### Setting the density of InAg (P4/mmm) through the biaxial strain in the (001) plane

At what biaxial strain in the (001) plane does the density of InAg (P4/mmm) come to 9.587 g/cm³, within 0.010 g/cm³? The runs below, done with LDA in VASP, answer this. I should say that runs are possible at 0, +1.2, +2.4 and +3.6 % and at nothing in between.

The first setting tried was +2.4 %, and it gave 9.521 g/cm³. Up to now the value is too low. It is known that stretching a crystal usually lowers its density. Following that, the search moves on to 0 %, where the result is 9.701 g/cm³. Drawing a straight line through the last two results puts the target at roughly +1.5 %. The closest setting I could use was +1.2 %, and it gave 9.584 g/cm³. That meets the target within the tolerance, so there was no need to go further. In all, the search used three runs.